At which biaxial strain in the (0001) plane does the mean nearest-neighbour distance of HfSiO4 (R-3m) reach 1.7180 Å, within 0.0005 Å? We answer this with calculations using PBE in SIESTA. One practical point before we go on: calculations can be done only at -1.5, -0.75, 0, +0.75 and +1.5 %.

The first run, at 0 %, gives 1.7133 Å. The current result is too low. We can use what we know, namely that stretching a crystal usually moves its atoms apart, to pick +0.75 % as the next setting. It gives 1.7161 Å. A straight line through the last two runs reaches the target at about +1.26 %. The nearest setting available is +1.5 %, and it gives 1.7181 Å. Good, that lies within the tolerance of the target value. The search ends here.

The table below lists every run described above, in the order in which it was made.

| strain (%) | mean nearest-neighbour distance (Å) |
|---|---|
| 0 | 1.7133 |
| 0.75 | 1.7161 |
| 1.5 | 1.7181 |